Using PBE in GPAW, we calculate the maximum atomic spin moment of 8 crystals of space group P2/m that contain sulfur one by one until one reaches 2.163 μB within 0.020 μB. Earlier calculations give the following mean nearest-neighbour distance for the candidates:

| candidate | mean nearest-neighbour distance (Å) |
|---|---|
| ZrCrAgS4 | 2.492 |
| CrAgWS4 | 2.382 |
| NaNbCrS4 | 2.481 |
| NaCrWS4 | 2.460 |
| NaCrTeS4 | 2.528 |
| Cr2CuS4 | 2.391 |
| CrCuWS4 | 2.293 |
| TiCrFe2S4 | 2.421 |

In earlier results for crystals of space group P2/m that contain sulfur, the maximum atomic spin moment is mostly larger where the mean nearest-neighbour distance is larger. This is used to pick candidates.

The first calculation, for NaNbCrS4, gives 2.441 μB. Above target. The next candidate, Cr2CuS4, has a smaller mean nearest-neighbour distance of 2.391 Å and gives 2.534 μB. The result for Cr2CuS4 runs against the rule of thumb, showing that mean nearest-neighbour distance is not the only factor. We continue. Since the value is too high, we pick CrCuWS4, whose mean nearest-neighbour distance is smaller at 2.293 Å. The result is 2.162 μB. This is the crystal that was looked for, and the search ends.